For Y3Al2 (P4_2/mnm), the thickness of a film with (100) faces is varied until the mean nearest-neighbour distance comes to 2.994 Å within 0.001 Å. Method: SevenNet-0, program: SevenNet 0.13.0. Only the settings 4.1, 8.2, 12.4 and 16.5 Å are available for calculation.

A first run at 8.2 Å gives 2.989 Å. The value is below the target. A second run at 4.1 Å is made to find the direction and gives 2.965 Å. The last step went the wrong way, so 16.5 Å, on the other side, is tried next. It gives 2.997 Å. The runs at 8.2 Å and 16.5 Å lie on either side of the target, so 12.4 Å is tried. 2.994 Å is obtained. The result lies within the tolerance of the target, so the search was ended after four runs.